Step by step: setting the band gap of KHf2AsO6 (Amm2) with the pressure

At which pressure does the band gap of KHf2AsO6 (Amm2) reach 3.283 eV? We allow a tolerance of 0.006 eV and find the answer with PBEsol calculations in CP2K. The atomic positions and cell shapes come from an earlier relaxation with r2SCAN. It helps to know from the start that runs are possible only at 0, 3, 6 and 9 GPa and at no setting in between.

The search starts at 9 GPa, where the result is 3.360 eV.

A value that is too high at an extreme setting narrows the search a good deal: only the settings on one side are left. Following this, we move on to 6 GPa. The calculation gives 3.323 eV.

A straight line through the last two runs reaches the target at about 2.8 GPa. The nearest setting available is 3 GPa, and it gives 3.285 eV.

This is within the tolerance, so we stop. In total the search needed three runs.